For CoNi2Cu3Sn2 (Pm), the strain along [100] under uniaxial stress is sought that gives a transverse strain of 1.045 % to within 0.100 %. Each setting is evaluated with r2SCAN in VASP. Runs can be carried out at -3, -1.5, +1.5 and +3 %, and at no other settings.

For the first run, at -1.5 %, the value obtained is 0.523 %.

It is known that a crystal that is stretched in one direction usually shrinks across it. With the current value too low, the search therefore continues at -3 %, where the result is 1.106 %.

That value is acceptable, and the search is complete.

Between the runs, interpolation gives about -2.84 % as the setting for exactly 1.045 %.